We want the strain along [0001] under uniaxial stress at which the transverse strain of Co4RuSi10 (R-3m) comes to 1.1 %, give or take 0.1 %, and we are finding it with PBE in VASP 6.6.1. We can carry out the calculations at -3, -1.5, +1.5 and +3 %, and at no other settings.

The first run, at +1.5 %, gives -0.5 %. Our current value is too low, and a crystal that is stretched in one direction usually shrinks across it. That tells us which side to search, so the next setting was -1.5 %, giving 0.5 %. A linear estimate from the last two runs points to about -3.3 %. The nearest available setting is -3 %, and it gives 1.1 %. That is within the tolerance, so the search ends here after three runs.